This section determines the pressure for which the mean nearest-neighbour distance of WSnO5 (I4mm) is 1.845 Å within 0.001 Å. All runs use PBE in GPAW. Runs are available at 0, 1.5, 3 and 6 GPa and at no intermediate or further settings.

Starting at 0 GPa, the calculated value is 1.865 Å. Because pressure usually brings the atoms closer together, a value that is too high indicates which side to search. The next setting was 1.5 GPa, and the result was 1.860 Å. A straight line through the last two runs reaches the target at about 6.0 GPa. The nearest available setting is 6 GPa, which gives 1.845 Å. This meets the target within the tolerance. The search stops here, with three runs made in total.